A target band gap among crystals that contain germanium

Here's a search through 11 crystals that contain germanium for a band gap of 4.33 eV (tolerance 0.10 eV). Each band gap is a TASK calculation in GPAW, done one candidate at a time. Before these calculations, the structures had been relaxed with PBE, which is another method.

For each candidate, the mean atomic mass is already available:

| candidate | structure | mean atomic mass (u) |
|---|---|---|
| SiGe3 | P-4m2 | 61.5 |
| Si3Ge4Pb | Amm2 | 72.7 |
| GeO2 | Pbcn | 34.9 |
| Zr2SiGeO8 | Cmm2 | 34.3 |
| CaHgGeSe3 | P-6 | 91.7 |
| InGe2SbTe5 | Cm | 113.3 |
| MgTi2GeO6 | R3 | 28.9 |
| Zr3Ge3N8 | R3 | 43.1 |
| Ge4SeS7 | R3m | 49.5 |
| TiGeO4 | Cmmm | 30.7 |
| MgGeO3 | C2/c | 29.0 |

For crystals that contain germanium, earlier results suggest that those with a higher mean atomic mass mostly have a smaller band gap. That helps narrow down which candidate to try. The first candidate is Zr3Ge3N8, and its band gap comes out at 2.08 eV. That's too low, so next is a crystal with a lower mean atomic mass: MgGeO3, at 29.0 u. It gives 4.33 eV. This one meets the target of 4.33 eV, so the search ends here after two runs.